Question: at which biaxial strain in the (10-10) plane does the mean nearest-neighbour distance of In6As5N (P31m) reach 2.4627 Å, within 0.0009 Å? Calculations with GFN1-xTB in tblite are used to answer it. Runs are available only at -1, -0.5, 0, +0.5 and +1 %.

At +1 %, the starting point, the result is 2.4644 Å.

At this stage the value is too high. Given that stretching a crystal usually moves its atoms apart, 0 % is the setting to try. It returns 2.4556 Å.

The target lies between the results at 0 % and +1 %, so +0.5 %, between the two, is next. It gives 2.4599 Å.

No available setting meets the target. Neighbours +0.5 % and +1 % bracket 2.4627 Å, yet both miss the tolerance. Closest: +1 %, at 2.4644 Å. Linear interpolation puts the target at about +0.81 %.